This entry records a search over strain along [001] under uniaxial stress for Ba3ZrTi2O9 (P4mm). The target is a mean nearest-neighbour distance of 2.1460 Å, within 0.0004 Å, and each run is a PBEsol calculation in Quantum ESPRESSO 7.5. The available runs cover -0.5, 0, +0.5 and +1 % and nothing in between.

At -0.5 % the result is 2.1478 Å. My first run used a setting at one end of the available range, and the value came out too high. That left only the settings on one side. I ran 0 % next, and it gave 2.1461 Å. That is within the tolerance, so I ended the search here after two runs.